## A crystal of required maximum gap near the Fermi level, sought among antimony-doped crystals

This entry seeks a crystal with a maximum gap near the Fermi level of 0.63 eV, within 0.09 eV, among 10 antimony-doped crystals. Each candidate is calculated in turn with HSE06, using the unnamed code.

The table below lists the distance to the site's neighbours for each candidate, taken from earlier calculations.

| candidate | crystal structure | defect | mean distance to neighbours (Å) |
|---|---|---|---|
| Al4Bi2O9 | Pbam | Sb-doped, cell of 30 atoms | 2.100 |
| Ca3Zn2Cu2P4 | P-3m1 | Sb-doped, cell of 33 atoms | 2.528 |
| Mg3Pb4Se4S3 | R3m | Sb-doped, cell of 42 atoms | 2.981 |
| SnPb3Se4 | Pmn2_1 | Sb-doped, cell of 32 atoms | 3.017 |
| CaP | P-62m | Sb-doped, cell of 72 atoms | 2.579 |
| PbTiO3 | P2_1/m | Sb-doped, cell of 30 atoms | 2.317 |
| In4CuAg3Te8 | P-4 | Sb-doped, cell of 32 atoms | 2.735 |
| TiFe4Si3 | P4/mmm | Sb-doped, cell of 32 atoms | 2.447 |
| Sr2ZnBiP | P2_1/m | Sb-doped, cell of 30 atoms | 2.673 |
| ZrSiO4 | I4_1/amd | Sb-doped, cell of 48 atoms | 2.235 |

Among antimony-doped crystals, a larger distance to the site's neighbours has mostly gone with a smaller maximum gap near the Fermi level in earlier results, and the choice is guided by this.

The first candidate is Sb-doped CaP, with a maximum gap near the Fermi level of 0.98 eV.

The value lies above the target, so Sb-doped Sr2ZnBiP, whose distance to the site's neighbours of 2.673 Å is larger, is calculated next, giving 0.90 eV.

The straight line through the two most recent results meets the target at a distance to the site's neighbours of about 2.990 Å. Nearest of the rest is Sb-doped Mg3Pb4Se4S3, at 2.981 Å, with a result of 0.50 eV.

With the result below the target, Sb-doped In4CuAg3Te8 follows, having a distance to the site's neighbours of 2.735 Å, which is smaller. Its result is 0.69 eV.

As the value meets the target of 0.63 eV within the tolerance, the search ends with this crystal.